**Search over biaxial strain in the (0001) plane for a target band gap in CdCl2 (R-3m)**

At which biaxial strain in the (0001) plane does the band gap of CdCl2 (R-3m) come to 2.96 eV, within 0.02 eV? LDA calculations in Elk were used to find out. All calculations used structures previously relaxed at the PBE+D3(BJ) level. The available runs covered 0, +1.5, +3 and +4.5 %, and nothing in between or beyond.

At +3 %, the initial run yielded 2.85 eV. This was too low. With only one run, the direction was not yet known, so a second run was made at 0 %. It gave 3.09 eV.

A straight line through the last two runs reached the target at about +1.6 %. The nearest available setting was +1.5 %, which gave 2.97 eV. That value lay within the tolerance, and the search was closed.